The aim is to find the strain along [001] under uniaxial stress at which Ba2YGaTe5 (Cmc2_1) attains a volume per atom of 33.908 Å³ (tolerance 0.010 Å³). Calculations with CHGNet 0.3.0+D3(BJ) in the chgnet package are used to answer this. The admissible settings are limited to -3.6, -2.4, -1.2 and 0 %.

The first run, at 0 %, gives 33.996 Å³. At this stage the result is too high. It is known that stretching a crystal usually gives it more volume. The search therefore moves to -2.4 %, where the value is 33.784 Å³. The straight line through the previous two results meets the target at about -1.0 %. Taking the nearest available setting, -1.2 %, the value obtained is 33.907 Å³. With this result inside the tolerance, the search stops.

For reference, every run from the preceding account is given below in the sequence in which it was made.

```
strain (%)	volume per atom (Å³)
0	33.996
-2.4	33.784
-1.2	33.907
```